Screening crystals that contain indium by density of states near the Fermi level

Among 11 crystals that contain indium, I looked for one with a density of states near the Fermi level of 0.082 states/eV per atom, within 0.010 states/eV per atom. I calculated the density of states near the Fermi level with PBE in PySCF, one candidate at a time. I took the crystal structures as relaxed with PBEsol and did not relax them again.

For all candidates the mean atomic mass was known beforehand, as listed here.

<table>
<tr><th>candidate</th><th>structure</th><th>mean atomic mass (u)</th></tr>
<tr><td>InPt3</td><td>Cu3Au type</td><td>175.01</td></tr>
<tr><td>InSb</td><td>Imm2</td><td>118.29</td></tr>
<tr><td>InAg2Au</td><td>P3m1</td><td>131.88</td></tr>
<tr><td>GaInSbN</td><td>P3m1</td><td>80.08</td></tr>
<tr><td>Ga2InAs2N</td><td>P3m1</td><td>69.69</td></tr>
<tr><td>InAg3</td><td>Cmmm</td><td>109.61</td></tr>
<tr><td>GaIn2SbAs2</td><td>P3m1</td><td>95.16</td></tr>
<tr><td>InCu</td><td>P3m1</td><td>89.18</td></tr>
<tr><td>InAg3</td><td>Cu3Au type</td><td>109.61</td></tr>
<tr><td>InB3AsN3</td><td>P3m1</td><td>33.02</td></tr>
<tr><td>InBP2</td><td>R3m</td><td>46.89</td></tr>
</table>

I chose candidates using a trend from earlier results for crystals that contain indium. Within this group, a higher mean atomic mass is mostly accompanied by a higher density of states near the Fermi level. The first candidate was InSb. Its density of states near the Fermi level came out as 0.397 states/eV per atom. That is too high, so I moved to a crystal with a lower mean atomic mass: Ga2InAs2N, at 69.69 u. It gave 0.131 states/eV per atom. A linear estimate from the last two results points to a mean atomic mass of about 60.74 u. Among those left, InBP2 with 46.89 u comes closest, and its result was 0.079 states/eV per atom. With this result within the tolerance, the search is over after three runs, and this is the crystal I was after.